### Pressure needed to reach a target lattice parameter a in Li2HfF6 (P-31m)

The task is to find the pressure at which Li2HfF6 (P-31m) has a lattice parameter a of 4.8340 Å, to within 0.0100 Å. The calculations use rev-vdW-DF2 in CP2K. The data set covers the settings 0, 3, 6 and 9 GPa and no others.

The first run, at 3 GPa, gives 4.9040 Å. The value so far is too high. Since pressure usually shortens the lattice parameters, the next setting to try is 6 GPa, which gives 4.8368 Å. Since this lies within the tolerance, the search is finished.